The question is: what biaxial strain in the (001) plane brings the volume per atom of Cu3PS4 (Pm) to 17.31 Å³, to within 0.02 Å³? The calculations use PET-OMAD-S in UPET. For this question, the set of allowed settings is fixed: -1.6, -0.8, 0, +0.8 and +1.6 %.

Starting at 0 %, the calculation gives 17.04 Å³. At this point the result is too low. It is known that stretching a crystal usually gives it more volume. Applying this, the next setting is +0.8 %, and the run gives 17.17 Å³. The linear estimate from the last two runs is about +1.66 %. At +1.6 %, the nearest available setting, the result is 17.30 Å³. The result meets the target of 17.31 Å³ within the tolerance. The search stops here.